I searched 11 films that contain phosphorus for an electron affinity of 3.829 eV, with a tolerance of 0.020 eV, calculating one candidate at a time with LDA in GPAW. Before these calculations, the geometries had already been relaxed with PBE.

Here is the band gap for each candidate, taken from earlier calculations:

```
candidate          crystal structure                    film  band gap (eV)
Al2PN(11-20)                     R3m                   7.0 Å          1.274
GaAlP2(11-20)                   P3m1                   3.9 Å          1.995
In3SbP2(11-20)                  P3m1                   4.4 Å          1.451
AlGa2As2P(010)                  Imm2                  12.0 Å          0.992
Ga4As3P(010)                      Cm                   4.0 Å          1.610
In2AsP(11-20)                    R3m                   4.3 Å          1.663
LiP5(100)                     Pna2_1                   5.2 Å          0.615
Ga4In2SbAsP4(100)                  –  8 Å, Sb at the surface          1.115
In2B2P3N(11-20)                    –   7 Å, N at the surface          0.752
BeGeAsP(11-20)                   R3m                   7.6 Å          0.297
Si2P2O(010)                   Cmc2_1                   6.4 Å          1.039
```

Among films that contain phosphorus, a larger band gap has mostly gone with a smaller electron affinity in earlier results. I relied on that when picking candidates.

For AlGa2As2P(010), my first candidate, the electron affinity is 4.258 eV. This is too high, so a crystal with a larger band gap is next: Ga4As3P(010), with 1.610 eV. It gives 3.818 eV. This is the one, and the search ends here.